Which of 9 crystals of space group Immm that contain boron has a density of states near the Fermi level of 0.469 states/eV per atom, within 0.010 states/eV per atom? The density of states near the Fermi level is calculated with r2SCAN in VASP, one candidate at a time. All structures had first been relaxed, using PBEsol.

The table lists the known mean atomic mass of every candidate.

```
candidate  mean atomic mass (u)
CrB4                       19.0
V3B4                       28.0
Mn3B4                      29.7
Cr3B4                      28.5
CoW2B2                     89.6
GaBSbAs                    69.3
Ta3B4                      83.7
MoB4                       27.8
Fe2MoB4                    35.8
```

Among crystals of space group Immm that contain boron, a higher mean atomic mass mostly goes with a higher density of states near the Fermi level, according to earlier results. The search uses this. The first result, for MoB4, is 0.074 states/eV per atom. The value is too low, so CoW2B2 is tried next for its higher mean atomic mass of 89.6 u. It gives 0.464 states/eV per atom. The search therefore ends here with the crystal sought.